In this example, the question is at which biaxial strain in the (0001) plane the in-plane stress of Ba2SrZr2SnO9 (P3m1) reaches -4.8 GPa, within 0.6 GPa. To answer it, we run calculations with PBE in VASP. Keep in mind that runs can only be done at the following settings: -2, -1, +1 and +2 %.

At +1 %, the first run comes out at 2.8 GPa. So far the value is too high. Since more stretching needs more tensile stress, the next setting should lie on the side this points to, so we try -2 %. It gives -6.0 GPa.

Because the target sits between the values at -2 % and +1 %, the next setting is -1 %, which yields -2.9 GPa. At the end we have to accept that no setting fits. The target, -4.8 GPa, falls between the results for the neighbouring settings -2 % and -1 %, and neither is within the tolerance. Closest is -2 %, at -6.0 GPa. If we join the two results with a straight line, it crosses the target at about -1.6 %.

Here is a summary of all the runs, arranged in the order in which they were performed.

```
strain (%)  in-plane stress (GPa)
1                             2.8
-2                           -6.0
-1                           -2.9
```